The task is to find, among 13 crystals that contain vanadium, a crystal with a Debye temperature of 437 K, within 20 K. The Debye temperature is computed for one candidate after another, using PET-OMAD-S in UPET 0.3.1. Earlier calculations give the mean nearest-neighbour distance of each candidate. The table below lists these values.

| candidate | structure | mean nearest-neighbour distance (Å) |
|---|---|---|
| VInFe2 | Heusler | 2.549 |
| TaVSe5 | P-1 | 2.441 |
| TaVAl6 | Cmmm | 2.665 |
| V3B2C | Amm2 | 1.872 |
| HfTi2V3N6 | C2/m | 2.048 |
| VW2Si6 | Fmmm | 2.569 |
| HfTaV2N4 | P3m1 | 2.108 |
| VMoSi4 | C2/m | 2.553 |
| TaV5CN5 | P3m1 | 2.039 |
| TiVRe | Imma | 2.649 |
| Ta2Nb2VN5 | C2/m | 2.134 |
| V3Ir | Pm-3n | 2.433 |
| NbVMo2 | P2/m | 2.669 |

For crystals that contain vanadium, earlier results link the mean nearest-neighbour distance to the Debye temperature. A larger mean nearest-neighbour distance mostly comes with a lower Debye temperature. The search follows this trend.

The first candidate is NbVMo2. Its Debye temperature comes out as 343 K. This is too low. So we choose a crystal with a smaller mean nearest-neighbour distance: VInFe2, with 2.549 Å. It gives 422 K. This is within the tolerance. So this crystal is the one we were looking for.